Using UPET and PET-OMat-S, we search for the pressure at which ZnNiSn2 (P-3m1) reaches a minimum optical phonon frequency of 115.6 cm⁻¹ within 1.0 cm⁻¹. Calculations are available only at the following settings: 0, 2.5, 5 and 7.5 GPa.

At 0 GPa, the first result is 98.7 cm⁻¹.

Here the first result is too low, and it came from an extreme setting. That leaves settings on one side only. Taking 2.5 GPa next, we obtain 107.7 cm⁻¹.

The linear estimate from the last two runs is about 4.7 GPa. Taking the nearest setting, 5 GPa, we find 116.1 cm⁻¹.

With this result inside the tolerance, the search ends after three runs.